Which of the crystals that contain lead has the net spin moment per atom I need

I looked for a crystal among 9 crystals that contain lead with a net spin moment per atom of 0.969 μB, give or take 0.030 μB. Each candidate was calculated in turn with PBEsol in VASP. For each candidate, the volume per atom from earlier calculations is as follows.

```
candidate,structure,volume per atom (Å³)
V2SnPbH2,Pmm2,12.916
HfRuPb2O6,C2/m,12.857
Gd2Pd2Pb,P4/mbm,22.194
RuPb2BiO6,Fm-3m,14.591
Mn3Co2NiPb6,Cmmm,18.759
InRePb2O6,Fm-3m,13.465
MnHg2Pb2,Fmmm,25.312
Mn3Ge2Pb,P6/mmm,15.782
SrRu2PbO6,Fm-3m,12.085
```

I chose the next candidate using a trend from earlier results for crystals that contain lead: where the volume per atom is larger, the net spin moment per atom is mostly larger as well. The search starts at HfRuPb2O6, whose net spin moment per atom is 0.200 μB. Since the result is below the target, I picked Mn3Ge2Pb, with a larger volume per atom of 15.782 Å³. Its result is 0.952 μB. That matches the target of 0.969 μB within the tolerance, so this crystal is the one, found after two runs.